Our question concerns HfTiAl4O10 (Amm2): which biaxial strain in the (001) plane yields an effective hole mass of 1.164 mₑ within 0.009 mₑ? We proceed by running r2SCAN calculations in VASP. Since calculations could be done at -2.4, -1.2, 0, +1.2 and +2.4 % only, the question must be answered among these values.

We begin at 0 % and obtain 1.071 mₑ. The value is below the target. With only one point we cannot tell the direction, so we try -2.4 % as well, which gives 0.989 mₑ. A linear estimate based on the last two results gives about +2.7 %. The closest setting available is +2.4 %, and there the result is 1.170 mₑ. That is close enough to 1.164 mₑ, and the search stops after three runs.